## Crystals that contain cobalt screened for a target density of states near the Fermi level

One candidate at a time, PBE calculations in FLEUR MaX-R8.1 are used to find which of 12 crystals that contain cobalt reaches a density of states near the Fermi level of 1.057 states/eV per atom, to within 0.020 states/eV per atom. Relaxation of the structures had been done with PBEsol in advance.

For every candidate the mean atomic mass is known beforehand. It is given below.

| candidate | structure | mean atomic mass (u) |
|---|---|---|
| TiCo2W | P4/mmm | 87.39 |
| MnFe4Co3 | Pm | 56.89 |
| Co2NiPt3 | Cmmm | 126.97 |
| ZnCo2C | Heusler | 48.81 |
| Co2NiPt | P3m1 | 92.91 |
| Al2CoNi | Pmma | 42.90 |
| Al5Co3 | Pm | 38.96 |
| Co2NiAg | Pmm2 | 71.11 |
| FeCo2Ni4Cu | Pmm2 | 59.00 |
| Fe2CoPd | Cmcm | 69.26 |
| Al4CoCu3 | P3m1 | 44.69 |
| NaCoO2 | Pmmn | 28.48 |

In earlier results for crystals that contain cobalt, the density of states near the Fermi level is mostly higher where the mean atomic mass is higher. This was taken as a guide for the search among crystals that contain cobalt.

First run, TiCo2W: density of states near the Fermi level 0.979 states/eV per atom. This is too low, so a crystal with a higher mean atomic mass is taken next: Co2NiPt, with 92.91 u. It gives 0.856 states/eV per atom. Contrary to expectation, Co2NiPt lies further from the target. So the mean atomic mass alone does not decide the outcome, and the search goes on. To raise the value, Co2NiPt3 is calculated (mean atomic mass 126.97 u, higher): 1.058 states/eV per atom. This result meets the target of 1.057 states/eV per atom, so the crystal sought has been found, after three runs.